Runs with r2SCAN in the unnamed plane-wave code search for the biaxial strain in the (001) plane that brings the density of ZrO2 (I4_1/amd) to 4.700 g/cm³, within 0.007 g/cm³. Runs are possible only at -1, 0, +1 and +2 %.

At 0 %, the first result is 4.750 g/cm³.

The value so far is too high. Since stretching a crystal usually lowers its density, the next setting is +2 %. It gives 4.677 g/cm³.

From the last two runs, a linear estimate gives roughly +1.4 %. +1 % is the nearest setting on offer, and it yields 4.714 g/cm³.

The search ends without a match. Between the neighbouring settings +1 % and +2 % the target of 4.700 g/cm³ is crossed, yet both results miss the tolerance. +1 % comes closest, at 4.714 g/cm³. Linear interpolation puts the target near +1.4 %.

All runs described above are listed below in the order they were made.

<table>
<tr><th>strain (%)</th><th>density (g/cm³)</th></tr>
<tr><td>0</td><td>4.750</td></tr>
<tr><td>2</td><td>4.677</td></tr>
<tr><td>1</td><td>4.714</td></tr>
</table>